Which of 11 films with (001) faces that contain silver has a work function of 4.175 eV, within 0.030 eV? Candidates are calculated one at a time with r2SCAN in the unnamed plane-wave code.

The mean nearest-neighbour distance of each candidate is known from earlier calculations. The values are listed below.

| candidate | crystal structure | film | mean nearest-neighbour distance (Å) |
|---|---|---|---|
| InCu2Ag2Sn(001) | – | 13 Å, In at the surface | 2.705 |
| CuAg2(001) | – | 12 Å, Cu at the surface | 2.709 |
| Fe2Ag3(001) | – | 10 Å, Fe at the surface | 2.777 |
| AlAg8(001) | I4/mmm | 6.1 Å | 2.821 |
| ZrTiAg(001) | – | 12 Å, Ti at the surface | 2.898 |
| Al3Cu2Ag(001) | – | 13 Å, Ag at the surface | 2.554 |
| Cu2Ag2PdSn(001) | – | 13 Å, Pd at the surface | 2.681 |
| Al5Ag(001) | P2/m | 20.8 Å | 2.810 |
| Al3Ag(001) | P2/c | 12.1 Å | 2.801 |
| Cu2Ag2SnSb(001) | – | 13 Å, Sb at the surface | 2.708 |
| In2Ag3(001) | – | 10 Å, In at the surface | 2.867 |

For films with (001) faces that contain silver, earlier results link the mean nearest-neighbour distance to the work function. Those with a larger mean nearest-neighbour distance mostly have a smaller work function. The search makes use of this trend.

The first candidate is Fe2Ag3(001), with a work function of 4.317 eV.

Too high a result calls for a larger mean nearest-neighbour distance. The candidate AlAg8(001), at 2.821 Å, gives 4.314 eV.

The value lies above the target. The next choice is In2Ag3(001), with a larger mean nearest-neighbour distance of 2.867 Å. It gives 4.192 eV.

This crystal is the one that was sought. Its value matches the target of 4.175 eV within the tolerance.